Goal: find which of 12 crystals that contain silicon comes to a maximum zone-centre phonon frequency without LO shift of 721 cm⁻¹, within 10 cm⁻¹. I ran LDA in CP2K, one candidate after another. Earlier calculations already give the mean nearest-neighbour distance for all candidates. Here they are:

| candidate | mean nearest-neighbour distance (Å) |
|---|---|
| CaSiAs2 (I-42d) | 2.47 |
| SiPbAsP (R3m) | 2.35 |
| TiSi (Cmmm) | 2.60 |
| SiSn (R-3m) | 2.52 |
| SiGe2 (Imm2) | 2.38 |
| Si5GeSn2 (P-42m) | 2.42 |
| MoSiC2 (P-4m2) | 1.92 |
| SiGeSn2 (P-4m2) | 2.58 |
| TiSiO4 (Cmmm) | 1.81 |
| SiGe4Sn5 (Cm) | 2.51 |
| Si3C (P3m1) | 2.00 |
| SiPbAs2 (R3m) | 2.43 |

In earlier results for crystals that contain silicon, the maximum zone-centre phonon frequency without LO shift is mostly lower when the mean nearest-neighbour distance is larger. This trend guides the choice.

1. For SiSn, the first one I calculated, the maximum zone-centre phonon frequency without LO shift is 392 cm⁻¹.
2. Since the result is below the target, I picked Si3C, with a smaller mean nearest-neighbour distance of 2.00 Å. Its result is 720 cm⁻¹.

That matches the target of 721 cm⁻¹ within the tolerance, so this crystal is the one, found after two runs.